This search covers 13 crystals of two elements. The target elastic constant C11 is 198.74 GPa, within 10.00 GPa. Candidates are calculated one after the other with PET-OMAD-S in UPET.

The mean nearest-neighbour distance of every candidate is known from earlier calculations:

| candidate | structure | mean nearest-neighbour distance (Å) |
|---|---|---|
| FeSe2 | Pa-3 | 2.356 |
| BaGe2 | CdI2 type | 2.817 |
| LuTl3 | Cu3Au type | 3.295 |
| Ta2C | CdI2 type | 2.179 |
| Hg3Sb | Fm-3m | 3.147 |
| Zn3Au | Cu3Au type | 2.738 |
| LaAg2 | cubic Laves | 3.031 |
| SiC | P6_3mc | 1.886 |
| YF3 | ReO3 type | 2.167 |
| Pb2Bi | P6_3/mmc | 3.276 |
| NbGa3 | I4/mmm | 2.668 |
| MoP | I4_1md | 2.438 |
| Nb3Pt | Pm-3n | 2.642 |

Guide for the search: in earlier results for crystals of two elements, the elastic constant C11 is mostly lower where the mean nearest-neighbour distance is larger.

Run 1 is for LaAg2. It gives 90.33 GPa. The result is too low. Next is a crystal with a smaller mean nearest-neighbour distance: Zn3Au, with 2.738 Å. It gives 141.06 GPa. A straight line through the last two results puts the target at a mean nearest-neighbour distance of about 2.405 Å. Closest among those left is MoP (2.438 Å), which gives 331.55 GPa. A linear estimate places the target near a mean nearest-neighbour distance of 2.647 Å. The next candidate is Nb3Pt (2.642 Å), the closest of those remaining, with a result of 343.03 GPa. The result for Nb3Pt moved away from the target. This goes against the rule of thumb. So the mean nearest-neighbour distance is not all that counts. The search goes on. To bring the value down I go to a larger mean nearest-neighbour distance: NbGa3 at 2.668 Å gives 205.34 GPa. This crystal is the one sought. The search ends.